**Matching a target electron mean free path at 300 K within crystals that contain zinc**

The aim was to identify which of 9 crystals that contain zinc had an electron mean free path at 300 K of 11.53 nm within 0.50 nm. Candidates were calculated one after the other with r2SCAN in the unnamed code. Prior calculations supplied the Fermi velocity for the candidates, which is tabulated as follows.

| candidate | mean Fermi velocity (×10⁵ m/s) |
|---|---|
| Mg2Zn (antifluorite) | 9.58 |
| LiZn (Fd-3m) | 10.66 |
| MgScZn2 (Heusler) | 7.67 |
| ZnPt3 (Cu3Au type) | 4.63 |
| Zn3Pt (P-6m2) | 8.03 |
| ZnPd (P4/mmm) | 11.18 |
| Zn2InN (R-3m) | 5.94 |
| MgZnSn (half-Heusler) | 9.02 |
| ZnIn2 (fluorite) | 13.50 |

Candidates were chosen according to earlier findings for crystals that contain zinc, in which a higher Fermi velocity mostly accompanied a longer electron mean free path at 300 K.

1. For Zn2InN, calculated first, the electron mean free path at 300 K came out as 5.31 nm.
2. To raise the result, we selected Zn3Pt, whose Fermi velocity of 8.03 ×10⁵ m/s was higher, and obtained 11.34 nm.

This value fell within the tolerance, so the crystal was accepted and the search was concluded.